Searching over the biaxial strain in the (001) plane for a target band gap in CsClO4 (F-43m)

Using Quantum ESPRESSO with PBE, we search for the biaxial strain in the (001) plane at which the band gap of CsClO4 (F-43m) equals 5.30 eV within 0.01 eV. Calculations can only be run at the following settings: 0, +0.8, +1.6 and +2.4 %.

A first run at 0 % yields 5.39 eV. At the extreme setting the value is too high. With no setting further out to try, the search has to continue on the opposite side, and +0.8 % is the next candidate. Its result is 5.36 eV.

From a straight line through the two most recent points, the target lies near +2.40 %. At +2.4 %, the nearest available setting, the result is 5.30 eV. This result is close enough to the target, so no further runs are needed.

All of the runs mentioned in this section are set out in the table below, in order of when they were carried out.

```
strain (%)  band gap (eV)
0                    5.39
0.8                  5.36
2.4                  5.30
```